## Tuning the volume per atom of AlN (rock salt) by strain along [110] under uniaxial stress

Calculations with MEAM in LAMMPS were used to determine the strain along [110] under uniaxial stress for which AlN (rock salt) reaches a volume per atom of 8.50 Å³, within 0.01 Å³. The available runs are restricted to -3, -2, -1 and 0 %, and intermediate settings were not computed.

A first calculation at 0 % yields 8.56 Å³.
Given that stretching a crystal usually gives it more volume, a value that is too high points toward -1 %, and the run there gave 8.51 Å³.
This lies within the tolerance around the target of 8.50 Å³, so the search ends after two runs.